The net spin moment per atom of ZnCrFeHg (P4mm) is to be brought to 1.357 μB, within 0.005 μB, by adjusting the pressure. All runs use PBEsol in GPAW. Calculations are available only at the following settings: 0, 2, 4, 6 and 8 GPa.

Starting at 0 GPa, the value obtained is 1.389 μB.

An extreme setting was used for the first run, and the resulting value exceeded the target. The remaining settings all lie on one side of it. Of these, 4 GPa came next and gave 1.347 μB.

The results at 0 GPa and 4 GPa enclose the target. The next run, at 2 GPa, gives 1.371 μB.

Although the target of 1.357 μB lies between the results for the neighbouring settings 2 GPa and 4 GPa, neither is within the tolerance. The closest result belongs to 4 GPa, namely 1.347 μB. By linear interpolation, the target would be reached at approximately 3.2 GPa.